# Matching a required volume per atom of Bi3SbTe4S2 (Cm) through the share of Te replaced by Se

For Bi3SbTe4S2 (Cm), the share of Te replaced by Se was varied to bring the volume per atom to 30.64 Å³, within 0.20 Å³. Each run was an r2SCAN+rVV10 calculation in VASP 6.6.1. Calculations could be done only for the settings 0, 25, 50, 75 and 100 %, and no values between or beyond these were available.

At 75 %, the first calculation gave 28.63 Å³.

The value was below the target. Since one run could not show the direction, a second run was made at 25 %, which gave 30.60 Å³. This was within the tolerance of the target, so the search ended.